A search for a wanted band gap among crystals that contain indium

We search 12 crystals that contain indium for one with a band gap of 0.389 eV. A deviation of up to 0.040 eV is accepted. Each candidate is calculated in turn with PBE+SOC in SIESTA 5.4.2. The crystal structures had been relaxed beforehand with a different method, PBE.

For every candidate, the mean atomic mass is known beforehand. The following table gives it.

```
candidate	structure	mean atomic mass (u)
GaIn3P4	P-43m	67.26
MgIn3	Cu3Au type	92.19
InCuAg2	Pmm2	98.53
AlIn4Sb4As	P1	104.82
Al2GaInN4	Pm	36.82
Cs4VInP4	I222	82.13
AlInAsP	P3m1	61.92
InCdAgSb2	Cmc2_1	115.72
InAlN2	Pmn2_1	42.45
Cs2InBiCl6	Fm-3m	80.23
In4Te2SeS	Pm	103.19
InAlN2	P3m1	42.45
```

Earlier results for crystals that contain indium help here. In them, mean atomic mass and band gap mostly move in opposite directions. The choice of candidate follows from this.

The first candidate is InCuAg2. Its band gap comes out at 0.000 eV. The result is too low. The search moves to a lower mean atomic mass. The next candidate is Cs2InBiCl6, at 80.23 u. It yields 0.404 eV. The value meets the target of 0.389 eV. The search ends with this crystal.